## Selection of a crystal by minimum direct gap from crystals that contain aluminium

Among 13 crystals that contain aluminium, a crystal with a minimum direct gap of 1.953 eV, within 0.050 eV, was sought. Candidates were calculated one after another with PBE in GPAW. Structural relaxation had been carried out earlier with a different method, PBEsol. The table below gave the known mean atomic mass of each candidate.

```
candidate          mean atomic mass (u)
Ba3TiAl2O8 (Cm)                    45.8
AlSbP2 (Cm)                        52.7
AlGaIn2P4 (Cm)                     56.3
Al3AsP2 (Cc)                       36.3
Al2GaSb3 (Imm2)                    81.5
BaTiAl2O6 (R32)                    33.5
La2YAlO6 (P4/mmm)                  49.0
Al3InN4 (C2/m)                     31.5
AlGaCu2Se4 (I-4)                   67.5
AlGa4As2P3 (Cm)                    54.9
AlGa2In3N6 (Cm)                    49.6
Al8SbAs6P (Pmm2)                   51.1
AlGa3P4 (Pmm2)                     45.0
```

The choice of candidates followed earlier results for crystals that contain aluminium, in which a higher mean atomic mass mostly came with a smaller minimum direct gap. The first candidate was AlGa3P4, with a minimum direct gap of 1.635 eV. The value lay below the target. Al3AsP2, with a lower mean atomic mass of 36.3 u, was calculated next and gave 1.715 eV. A result that low called for a lower mean atomic mass. The next candidate, Al3InN4, with a mean atomic mass of 31.5 u, gave 1.925 eV. This crystal met the tolerance, and the search stopped after three runs.